Using RPBE in the unnamed plane-wave code, we look for the volume per atom that brings the pressure of Be (bcc) to 7.4 GPa, within 1.0 GPa. The set of allowed settings is limited to 7.071, 7.393, 7.714, 8.067, 8.357, 8.678 and 9 Å³.

At 7.393 Å³, the first run gives a value of 11.2 GPa.
We know that a smaller volume means a higher pressure. With the current value too high, this points to 8.067 Å³ as the next setting, which gives -0.6 GPa.
From the last two runs, a linear estimate gives about 7.61 Å³. The run at 7.714 Å³, the nearest setting available, yields 5.0 GPa.
Here the search stops without success. The results for the neighbouring settings 7.393 Å³ and 7.714 Å³ fall on opposite sides of 7.4 GPa, and both miss the tolerance. The closer one is 7.714 Å³, at 5.0 GPa. A straight-line estimate between them gives about 7.59 Å³.

The table below lists all the runs described above, in the order in which they were carried out.

```
volume per atom (Å³),pressure (GPa)
7.393,11.2
8.067,-0.6
7.714,5.0
```